### A search over pressure for a target band gap in Li5BiO (F-43m)

At which pressure does Li5BiO (F-43m) reach a band gap of 0.352 eV, within 0.030 eV? We determine this by PBEsol calculations with ABINIT. Each run must use one of the settings 0, 2, 4 and 8 GPa. Other settings are not available.

At 0 GPa, the first calculation gives 0.159 eV.
Because the opening run was made at an extreme setting and already gave a value that is too low, the search can only move in one direction. We continue with 4 GPa, which yields 0.507 eV.
From a linear estimate through the two most recent runs, the target should lie at about 2.2 GPa. The next run is at 2 GPa, the nearest available setting, and gives 0.344 eV.
That is close enough to the target, and no further run is needed.